### Biaxial strain in the (001) plane as a means of setting the mean nearest-neighbour distance of WMoN2 (Cc)

For WMoN2 (Cc), the biaxial strain in the (001) plane is sought that yields a mean nearest-neighbour distance of 2.1514 Å, with a tolerance of 0.0006 Å. Answers are obtained from r2SCAN calculations carried out with VASP 6.6.1. Runs could be performed exclusively at -3, -2, -1 and 0 %, and no intermediate settings were considered.

We begin at 0 %, which gives 2.1554 Å. The current value is too high. As stretching a crystal usually moves its atoms apart, the appropriate next setting is −2 %, for which the calculation returned 2.1469 Å. A linear estimate from the last two runs gives about −0.9 %. The nearest setting that can be used is −1 %, yielding 2.1517 Å. The result agrees with the target of 2.1514 Å within the tolerance, which concludes the search.